## Finding the biaxial strain in the (0001) plane that gives AlBiO3 (R-3) the wanted maximum zone-centre phonon frequency without LO shift

Here the target is a maximum zone-centre phonon frequency without LO shift of 669.49 cm⁻¹ for AlBiO3 (R-3), within 0.90 cm⁻¹, and the quantity we vary is the biaxial strain in the (0001) plane. Calculations are done with MACE-MPA-0+D3(BJ) in MACE. Keep in mind that calculations are available only at -1.2, 0, +1.2 and +2.4 %, so the answer has to be one of these settings.

A first run at 0 % gives 661.74 cm⁻¹. Since the result lies below the target and a single run shows no trend, we add a run at -1.2 %. It gives 669.72 cm⁻¹. The result lies within the tolerance, and we are done.